# Tuning the uniaxial stress of PdPTe (Cm) by strain along [100] under uniaxial stress

Runs with LDA in VASP 6.6.1 determine at which strain along [100] under uniaxial stress the uniaxial stress of PdPTe (Cm) comes to 1.787 GPa, within 0.100 GPa. The settings open to calculation are -2, -1, +1 and +2 %, and no others.

Starting at +1 % gives 0.832 GPa.

The value so far is too low. Since more stretching needs more tensile stress, the next run uses +2 %, which gives 1.771 GPa. The result is within the tolerance, and the search stops.